A screen of films with (001) faces for a chosen ionisation energy

Which of 12 films with (001) faces has an ionisation energy of 7.5 eV, within 0.1 eV? The ionisation energy is calculated for one candidate at a time with r2SCAN in VASP 6.6.1. The crystal structures had been relaxed with PBE before these calculations.

The table below lists the band gap of the candidates, as obtained in earlier calculations.

```
candidate      crystal structure                     film  band gap (eV)
Sc2InN3(001)                   –  14 Å, In at the surface           0.58
TiWO4(001)                P2_1/c                    5.0 Å           0.57
VO2(001)                  rutile                    4.3 Å           0.22
AgCl(001)              rock salt                    5.6 Å           1.88
MgTi2O5(001)                Cmcm                   15.2 Å           2.56
KSbS2(001)                  C2/c                    5.9 Å           1.74
SiGeO4(001)               P2_1/c                    9.4 Å           3.22
PbSe(001)              rock salt                   15.5 Å           1.03
SnSe(001)              rock salt                   12.1 Å           0.72
Sr3Mn2O5(001)                  –  13 Å, Mn at the surface           1.06
PtSb2(001)                  Pa-3                   13.1 Å           0.15
TaNO(001)                 P2_1/c                   10.3 Å           2.17
```

The choice of the next candidate follows a tendency seen in earlier results for films with (001) faces, where a larger band gap mostly goes with a higher ionisation energy. The search begins with TiWO4(001). Its ionisation energy is 5.0 eV. Because this is too low, the search moves to MgTi2O5(001), a crystal with a larger band gap of 2.56 eV. Its result is 6.4 eV. With the result below the target, we continue with SiGeO4(001), whose band gap is larger at 3.22 eV. It gives 7.5 eV. With this result, the crystal sought has been found, after three runs in total.